### Finding a crystal with a given density among crystals of space group P2_1/m that contain silicon

In this exercise, we search 12 crystals of space group P2_1/m that contain silicon for one with a density of 4.87 g/cm³, to within 0.20 g/cm³. Each candidate is calculated separately with PET-MAD-S 1.6 in UPET 0.3.1.

Before starting, here is the mean atomic mass of every candidate:

```
candidate  mean atomic mass (u)
ZrTiSi2                      49
TiNbSi4                      42
ZrTaSi2                      82
Ti3PtSi4                     56
Ti2SiGe                      49
Si4Ge3Sn                     56
TiVSi4                       35
TiTaSi4                      57
NbWSi4                       65
HfTiSi4                      56
Si5Ge                        36
Si5Sn                        43
```

Earlier results for crystals of space group P2_1/m that contain silicon show that those with a higher mean atomic mass mostly have a higher density. We use this to guide the choice.

1. Our first run is for TiTaSi4, which gives 6.59 g/cm³.
2. Too high. Next is TiNbSi4, whose mean atomic mass is lower, at 42 u. Its result is 4.86 g/cm³.

This lies within the tolerance of the target, so we have found our crystal.